**The search for a given maximum zone-centre phonon frequency without LO shift among crystals that contain silicon**

Among 12 crystals that contain silicon, one with a maximum zone-centre phonon frequency without LO shift of 310.8 cm⁻¹ within 30.0 cm⁻¹ is sought. Candidates are calculated one after the other with PBE using the unnamed code. Earlier calculations provide the volume per atom for every candidate. These values are collected below.

| candidate | volume per atom (Å³) |
|---|---|
| IrSi (P2_13) | 13.539 |
| Si4Ge5Sn (I-4m2) | 23.375 |
| Si3GeSnC3 (P3m1) | 14.335 |
| ZnSiN2 (Pna2_1) | 10.552 |
| HfSiGe2O8 (Pmmm) | 10.238 |
| TaSiC2 (P-4m2) | 12.497 |
| Fe2CoSi (P4/mmm) | 11.159 |
| SiO2 (P3_121) | 13.377 |
| K2BaSi4 (Ima2) | 30.866 |
| Si2PbN4 (Cc) | 12.113 |
| Ca3SiSe (P3m1) | 29.042 |
| LuMnCoSi2 (I-4m2) | 14.754 |

Earlier results for crystals that contain silicon show that those with a larger volume per atom mostly have a lower maximum zone-centre phonon frequency without LO shift. This tendency guides the choice of candidates here.

Starting with HfSiGe2O8, the calculated maximum zone-centre phonon frequency without LO shift is 874.5 cm⁻¹.

The result is above the target, which points to a crystal with a larger volume per atom. For Si4Ge5Sn, with a volume per atom of 23.375 Å³, the value obtained is 384.5 cm⁻¹.

This value is too high, so a crystal with a larger volume per atom is considered next: Ca3SiSe, whose volume per atom is 29.042 Å³. It gives 321.0 cm⁻¹.

As this value is within the tolerance of the target, the search is concluded, and this crystal is the one sought.